**Which of the gallium-doped crystals has the wanted change in volume per atom**

The question: which of 8 gallium-doped crystals has a change in volume per atom of 0.9 %, within 0.1 %? The change in volume per atom is calculated with PBEsol in VASP 6.6.1, for one candidate at a time. We start from known values. Earlier calculations give the distance to the site's neighbours listed here for each candidate.

| candidate | crystal structure | defect | mean distance to neighbours (Å) |
|---|---|---|---|
| Si2GeN4 | I-42d | Ga-doped, cell of 28 atoms | 1.90 |
| TiTaAl2 | P4/mmm | Ga-doped, cell of 32 atoms | 2.82 |
| Si5Ge2C3 | Cm | Ga-doped, cell of 30 atoms | 2.09 |
| Ge3N4 | I-43d | Ga-doped, cell of 28 atoms | 1.91 |
| HgCdTe2 | P-4m2 | Ga-doped, cell of 32 atoms | 2.70 |
| SnO2 | P4_2/mnm | Ga-doped, cell of 24 atoms | 2.01 |
| Si5GeN8 | Cc | Ga-doped, cell of 28 atoms | 1.87 |
| Mg3Al2O6 | R3m | Ga-doped, cell of 44 atoms | 1.91 |

Among gallium-doped crystals, a larger distance to the site's neighbours mostly goes with a smaller change in volume per atom. We use this to choose the next candidate.

Ga-doped SnO2 comes first. Its change in volume per atom is -1.5 %.

The value falls short. We choose Ga-doped Si5GeN8 next, since its distance to the site's neighbours, 1.87 Å, is smaller. It gives 2.1 %.

That is too high. So we pick a crystal with a larger distance to the site's neighbours: Ga-doped Ge3N4, whose distance to the site's neighbours is 1.91 Å. It gives 0.8 %.

So this crystal is the one sought. We stop here.